For AlNiCu2 (P2/m), the biaxial strain in the (001) plane is sought at which the in-plane stress equals 1.24 GPa to within 0.30 GPa. The calculations employ PET-OMat-S and were run in UPET 0.3.1. Only the settings -1, -0.5, +0.5 and +1 % are open to calculation in the present work.

The initial run was made at +1 % and produced 2.80 GPa.

The value obtained so far is too high. Since more stretching needs more tensile stress, the next run was made at +0.5 %, which gives 1.45 GPa.

The tolerance is met, and the search is accordingly closed.